We had 13 crystals that contain calcium and wanted one with a mean nearest-neighbour distance of 1.71 Å, give or take 0.04 Å. Each candidate took its own PET-MAD-S 1.6+D3(BJ) calculation in UPET 0.3.1, one after the other.

We already had the mean atomic mass for each candidate, as the table below shows.

| candidate | mean atomic mass (u) |
|---|---|
| CaMg3F8 (Immm) | 22.08 |
| CaV2O6 (C2/m) | 26.44 |
| Ca3Sc2N4 (C2/c) | 29.57 |
| Ca3In2N4 (C2/c) | 45.10 |
| CaAlSbO (P6_3mc) | 51.20 |
| Ba3CaH8 (Pm-3m) | 38.34 |
| CaF2 (Pnma) | 26.02 |
| Ca2Mg4Bi3Sb (Cm) | 92.61 |
| CaAgP (P-62m) | 59.64 |
| Ca3Ga2N4 (C2/c) | 35.08 |
| CaC2 (C2/c) | 21.37 |
| SrCaTi2O6 (I-42m) | 31.94 |
| Ca3Al2N4 (C2/c) | 25.58 |

Earlier work on crystals that contain calcium had shown that a higher mean atomic mass mostly meant a larger mean nearest-neighbour distance, so we chose accordingly. We picked CaAlSbO to start with, and it came out at 2.14 Å. That was too high, so the next crystal had a lower mean atomic mass. It was CaV2O6, with 26.44 u, and it gave 1.77 Å. From the last two results, a straight line gave about 22.42 u as the mean atomic mass to aim for. Among the remaining crystals CaMg3F8 was closest, at 22.08 u, and it gave 2.00 Å. For CaMg3F8 the value went the wrong way, which showed that mean atomic mass did not tell the whole story. The search continued. Since the result was above the target, we moved to a lower mean atomic mass and took CaC2 (21.37 u), which gave 1.69 Å. This was the crystal we wanted, so we stopped there.